Let us ask at what strain along [100] under uniaxial stress the volume per atom of Mg2ZnCd3Te6 (C222) equals 32.866 Å³, allowing a tolerance of 0.005 Å³. The answer comes from calculations with PET-OMAD-S, made in UPET 0.3.1. Only a discrete set of settings can be examined here, namely -0.5, 0, +0.5 and +1 %.

Starting at 0 %, we find 32.833 Å³. The value so far is too low. Since stretching a crystal usually gives it more volume, the next setting lies on the side that corrects this, and it is +1 %. It gives 32.899 Å³. A straight line through the last two points meets the target at about +0.50 %. The nearest available setting, +0.5 %, yields 32.866 Å³. This is close enough to the target, and no further run is needed.